We now ask at which pressure the band gap of ZnSn3O4 (P4mm) reaches 0.995 eV, to within 0.020 eV, and we answer this with calculations using rev-vdW-DF2 in VASP. Here the choice is limited: a run can be performed at 0, 0.5, 1 and 2 GPa, and at no other setting.

Our first run is made at 2 GPa and returns 0.812 eV. A value that is too low at an end of the range tells us which way to go, since settings exist on one side only. The next step is 1 GPa, and this run gives 0.987 eV. The result therefore lies close enough to the target of 0.995 eV, and we stop after two runs.